# Finding the strain along [0001] under uniaxial stress at which Ta2N (CdI2 type) reaches a target Fermi velocity

Question: at which strain along [0001] under uniaxial stress does the Fermi velocity of Ta2N (CdI2 type) reach 6.851 ×10⁵ m/s, within 0.010 ×10⁵ m/s? Calculations with PBEsol in VASP answer it. Runs are possible only at -3.6, -2.4, -1.2 and 0 %.

The first run, at −1.2 %, gives 6.678 ×10⁵ m/s. The value is too low. To learn which way it moves, we run at −2.4 % as well and obtain 6.793 ×10⁵ m/s. The last step went the right way but not far enough, so the next run goes on to −3.6 %. It gives 6.851 ×10⁵ m/s. This meets the target of 6.851 ×10⁵ m/s within the tolerance, and the search stops.

Here are the runs, listed in the order in which they were carried out.

```
strain (%),mean Fermi velocity (×10⁵ m/s)
-1.2,6.678
-2.4,6.793
-3.6,6.851
```